Calculations with optB88-vdW in CP2K are used to determine the biaxial strain in its plane at which ZrSeS (single layer) reaches an effective electron mass of 0.550 mₑ, allowing a deviation of 0.008 mₑ. Calculations are available only at -1.5, 0, +1.5 and +3 %, so the answer can be given only in terms of these settings.

A first calculation at 0 % gives a value of 0.434 mₑ. Since the result is too low and the direction of change is not yet known, a second run is carried out at +1.5 %, which yields 0.489 mₑ. A linear estimate from the two latest runs gives about +3.2 % for the target, and the nearest available setting, +3 %, produces 0.552 mₑ. This falls within the tolerance around the target of 0.550 mₑ, so the search closes after three runs.